The search is among 13 crystals of two elements. The target is a minimum optical phonon frequency of 509.56 cm⁻¹, within 5.00 cm⁻¹. Calculations are made singly, with PBEsol in the unnamed code. For each candidate, bulk modulus has already been calculated. The results are given in the table.

```
candidate	structure	bulk modulus (GPa)
Nb2O5	Pmmn	163
PdRh2	Immm	263
Ta5Mo	Cmmm	218
VCo2	Immm	241
TaC	WC type	311
NaHg2	P6/mmm	35
Th5Sn3	P6_3/mcm	77
TiCu3	Cu3Au type	147
Pd3Mo	I4/mmm	244
Si11Pb	P3m1	83
Nb4W5	P-3m1	256
Ta3Nb	P4/mmm	202
YPt3	Cu3Au type	196
```

Among crystals of two elements, a higher bulk modulus has mostly been found together with a higher minimum optical phonon frequency. The choice of candidates is guided by this. The first choice is YPt3, with a result of 123.67 cm⁻¹. Too low a value is found. Next comes TaC, whose bulk modulus is higher, at 311 GPa. The result is 506.57 cm⁻¹. With this crystal, the search is complete after two runs.